## Locating the target band gap in a screen of crystals of two elements

The task is to find, among 16 crystals of two elements, one with a band gap of 4.96 eV within 0.40 eV. The band gap is calculated with QSGW in VASP, candidate by candidate. Relaxation of the structures was done earlier, with HSE06. For guidance, the table gives the mean atomic mass of every candidate, already known.

| candidate | mean atomic mass (u) |
|---|---|
| ZrO2 (P4_2/nmc) | 41 |
| TiO2 (Pnma) | 27 |
| SiC (zinc blende) | 20 |
| WO3 (P4/nmm) | 58 |
| Al2O3 (R-3c) | 20 |
| GeO2 (I-42d) | 35 |
| SnO2 (Pa-3) | 50 |
| SiC (P3m1) | 20 |
| SnS (Pnma) | 75 |
| SnO2 (rutile) | 50 |
| Ga2O3 (R-3c) | 37 |
| SnO2 (Fd-3m) | 50 |
| YN (rock salt) | 51 |
| ZnTe (P6_422) | 96 |
| SiO2 (I-42d) | 20 |
| Au2S (Pn-3m) | 142 |

In earlier results for crystals of two elements, the band gap is mostly smaller where the mean atomic mass is higher. This is used to pick candidates. Run 1, ZnTe: 1.75 eV. Since the value is too low, we pick WO3, whose mean atomic mass is lower at 58 u. The result is 2.36 eV. The value falls short, so we choose a lower mean atomic mass. TiO2, with 27 u, gives 5.14 eV. This crystal fits the target within tolerance, so the search stops here.